Screening crystals that contain chromium for a given mean nearest-neighbour distance

Question: which of 11 crystals that contain chromium reaches a mean nearest-neighbour distance of 2.5562 Å, within 0.0300 Å? I compute candidates one by one using SevenNet-l3i5 in SevenNet. The table shows the mean atomic mass, which is known for all candidates.

```
candidate    structure  mean atomic mass (u)
Ta2CrN3           Immm                    76
Cr3Ga            Pm-3n                    56
NbCr2WN2        P4/nmm                    68
SrCrPbBiSe6      F-43m                   103
Zr4CrN5           I4/m                    49
CrSb2             Pnn2                    99
Ti4CrN5           I4/m                    31
TiCrCo2Sb2         R3m                    77
YCr2B6            Immm                    29
TaCr2         P6_3/mmc                    95
CuCrO2            C2/m                    37
```

Within crystals that contain chromium, earlier results link a higher mean atomic mass to a larger mean nearest-neighbour distance in most cases. I let this steer the search. My first run is for YCr2B6. The mean nearest-neighbour distance is 1.9315 Å. The result is below the target. Next is TiCrCo2Sb2, whose mean atomic mass is higher at 77 u. It gives 2.5234 Å. That is too low, so I turn to a crystal with a higher mean atomic mass: TaCr2, at 95 u. It gives 2.5674 Å. This is the crystal I was looking for, so the search ends here.